Si3Ge (Fmm2): adjusting biaxial strain in the (100) plane to reach a set density

The density of Si3Ge (Fmm2) should come to 2.862 g/cm³, within 0.009 g/cm³. The biaxial strain in the (100) plane that achieves this is sought with PBE in VASP. At -2, -1, 0, +1 and +2 % a run is possible, and at no other setting.

The first run, at 0 %, gives 2.913 g/cm³. So far the result is too high, and stretching a crystal usually lowers its density. That points to +2 %, which gives 2.822 g/cm³. Drawing a straight line through the last two results puts the target at about +1.1 %. The run at +1 %, the nearest setting, gives 2.868 g/cm³. Here the search ends, since the result is within the tolerance.